Finding the pressure that gives CdS (zinc blende) a chosen volume per atom

At which pressure does the volume per atom of CdS (zinc blende) reach 24.45 Å³, within 0.10 Å³? This section answers the question with PBE calculations in VASP 6.6.1. You may choose only among 0, 2, 4 and 8 GPa, since no other settings can be run.

As a starting point, we take 0 GPa. The result is 26.10 Å³. We know that pressure lowers the volume per atom. With the current value too high, this points to 4 GPa as the next setting, which gives 24.48 Å³. This meets the tolerance, and the search finishes.